The question here is which of 14 crystals that contain tin has a maximum zone-centre phonon frequency without LO shift of 174.98 cm⁻¹, within 30.00 cm⁻¹. The maximum zone-centre phonon frequency without LO shift is calculated with PBEsol in VASP 6.6.1, one candidate at a time. We begin from the mean nearest-neighbour distance of each candidate, known from earlier calculations and shown in the table below.

```
candidate   structure  mean nearest-neighbour distance (Å)
In2Ag3Sn       P4/mmm                                3.016
RhSn        NiAs type                                2.665
Si5Sn3          P-43m                                2.468
BaNaNbSnO6      F-43m                                2.161
W3SnC           Pm-3m                                2.267
Ti2GeSnO8        Cmm2                                1.932
Si3Sn            Fmm2                                2.415
SiGe2SnO8        Pmmm                                1.878
Ge2SnPb         P-4m2                                2.678
YCu2Sn        Heusler                                2.831
Sn3Te2Se       I4/mmm                                3.028
Fe2PtSn         F-43m                                2.664
V3Sn            Pm-3n                                2.523
Sn2Se3S          Fmm2                                2.561
```

The choice is guided by a trend seen in earlier results for crystals that contain tin: a larger mean nearest-neighbour distance mostly comes with a lower maximum zone-centre phonon frequency without LO shift.

A first calculation for V3Sn yields a maximum zone-centre phonon frequency without LO shift of 264.29 cm⁻¹. The result is too high. Following the rule of thumb, we pick Fe2PtSn, which has a larger mean nearest-neighbour distance of 2.664 Å, and obtain 205.41 cm⁻¹. A linear estimate from the last two results suggests a mean nearest-neighbour distance near 2.737 Å. The closest remaining candidate is Ge2SnPb, at 2.678 Å, which yields 211.41 cm⁻¹. Here the rule of thumb fails: Ge2SnPb lies further from the target, which shows that the mean nearest-neighbour distance is not the only factor. Being above the target, this points to a larger mean nearest-neighbour distance, so we try YCu2Sn at 2.831 Å. It yields 187.67 cm⁻¹. This is the crystal we wanted, and the search ended after four runs.